# Maximum zone-centre phonon frequency without LO shift among crystals of space group P2/m

The aim is to find, among 8 crystals of space group P2/m, one with a maximum zone-centre phonon frequency without LO shift of 208 cm⁻¹ within 5 cm⁻¹. Candidates are calculated one after the other with rVV10 in the unnamed code.

The table below lists the bulk modulus of each candidate from earlier calculations.

| candidate | bulk modulus (GPa) |
|---|---|
| PtSnS4 | 44.6 |
| GeSeS | 38.5 |
| MoSnS4 | 42.2 |
| TiPdS4 | 43.2 |
| ZrPdS4 | 40.1 |
| As4Te4SeS | 37.8 |
| HfPdS4 | 40.9 |
| HfPtSe4 | 38.2 |

Earlier results for crystals of space group P2/m show that those with a higher bulk modulus mostly have a higher maximum zone-centre phonon frequency without LO shift. This trend guides the choice of candidates.

A first calculation for MoSnS4 gives 328 cm⁻¹. This lies above the target. With its lower bulk modulus of 38.2 GPa, HfPtSe4 is calculated next and gives 209 cm⁻¹. The crystal matches the target value 208 cm⁻¹ within the tolerance, which ends the search.